At what biaxial strain in the (001) plane does MgCd2HgSe4 (I-42m) reach a volume per atom of 28.74 Å³, to within 0.04 Å³? To find out, we run PET-MAD-S 1.6 calculations in UPET at several settings. The settings available for a run are -2.4, -1.2, 0, +1.2 and +2.4 %, and nothing in between.

The first run, at -1.2 %, gives 28.18 Å³. The result so far is too low. Since stretching a crystal usually gives it more volume, the next run moves to +1.2 %, which gives 28.59 Å³. A linear estimate from the last two runs suggests +2.1 %. The nearest setting on offer is +2.4 %, and it gives 28.76 Å³. This meets the target within the tolerance. The search took three runs in total.